Problem: at which share of In replaced by Ga does the volume per atom of AlInP2 (P3m1) reach 20.87 Å³, within 0.10 Å³? Calculations with PBE in VASP 6.6.1 answer this. Only the following settings are available for calculation: 0, 33.3, 66.7 and 100 %.

At 33.3 %, the first run yields 22.55 Å³. Too high. To find the direction, a second run follows at 100 %, with the result 20.86 Å³. The result lies within the tolerance, and the search stops here, after two runs.